### Crystals of space group R3 with a given band gap

For 16 crystals of space group R3, the question is which one has a band gap of 3.1 eV within 0.1 eV. Runs use vdW-DF-cx with SIESTA, one crystal at a time. The geometries were relaxed with PBEsol prior to these calculations.

Each candidate with its known mean atomic mass:

| candidate | mean atomic mass (u) |
|---|---|
| Si3Ge3N8 | 30 |
| Ti2GaCuSe6 | 70 |
| MnFeBi2O6 | 62 |
| AlGaIn2O6 | 42 |
| FeCoBi2O6 | 63 |
| Ti2GaCuS6 | 42 |
| Zn2GeSnO6 | 42 |
| Li2TaNbO6 | 38 |
| Ir4SiGe3 | 127 |
| Ru8Si7Ge | 67 |
| FeRuBi2O6 | 67 |
| Ti2GaCuO6 | 32 |
| Al2SiSnO6 | 30 |
| AlIn3O6 | 47 |
| Hf3Si3N8 | 52 |
| TiV3O6 | 30 |

In earlier results for crystals of space group R3, those whose mean atomic mass is higher mostly have a smaller band gap. The selection follows this rule, restricted to crystals of space group R3.

1. AlGaIn2O6 comes first and gives 2.1 eV.
2. The result falls short of the target. Next is Si3Ge3N8, whose mean atomic mass is lower at 30 u, and it gives 3.1 eV.

The value lies within the tolerance, so this crystal is the answer to the search.